## Finding the share of Zr replaced by Lu that gives ZrO2 (P2_1/c) a chosen lattice parameter a

This section looks for the share of Zr replaced by Lu that gives ZrO2 (P2_1/c) a lattice parameter a of 5.2783 Å, allowing a tolerance of 0.0070 Å. The calculations were carried out with r2SCAN+D3(BJ)-ATM in the unnamed plane-wave code. For this part of the report, the only settings that could be modelled were 0, 6.25, 12.5 and 25 %.

A first run was made at 0 %, and the result is 5.1388 Å.

The first run used the setting at one end of the available range, and the value it gave was too low. This meant that only the settings on one side of it were left to try, so the next run used 12.5 %, which gave 5.2121 Å.

A linear estimate from the last two runs puts the target at roughly 23.8 %, so the next run was at 25 %, the closest setting available. It gives 5.2757 Å.

This meets the target: at 25 % the value is 5.2757 Å, after three runs in total.